For 12 crystals that contain iodine, a Young's modulus of 40.8 GPa is sought, within 1.0 GPa. One candidate at a time is calculated, using PBEsol in VASP. Values of volume per atom from earlier calculations are available for all candidates. They are shown here.

| candidate | structure | volume per atom (Å³) |
|---|---|---|
| K4I3F | Pm-3m | 39.334 |
| SrI2 | fluorite | 41.208 |
| Li2IBr | P4/mmm | 22.970 |
| Na4HI3 | Pm-3m | 30.359 |
| Li6I3N | P-3m1 | 19.258 |
| KCuAgI3 | Pmm2 | 32.389 |
| Zn2AsI | R3m | 26.760 |
| BaICl | P4/nmm | 34.008 |
| Tl3I2Br | P4/mmm | 33.576 |
| Cs2SnI6 | Fm-3m | 42.871 |
| K2AgI3 | P-3m1 | 36.385 |
| TlI | rock salt | 40.793 |

The choice is guided by earlier results for crystals that contain iodine. In these, a larger volume per atom mostly went with a lower Young's modulus.

A first calculation is made for TlI. It gives 19.4 GPa. Too low a value is found. Next comes Zn2AsI, whose volume per atom is smaller, at 26.760 Å³. The result is 34.4 GPa. By a linear estimate, a volume per atom of about 20.773 Å³ is needed. The closest remaining candidate is Li6I3N (19.258 Å³). The result is 44.5 GPa. The last two results are joined by a straight line. It meets the target near a volume per atom of 22.006 Å³. So Li2IBr is taken, at 22.970 Å³, and gives 40.2 GPa. This crystal meets the requirement. The search is finished after four runs.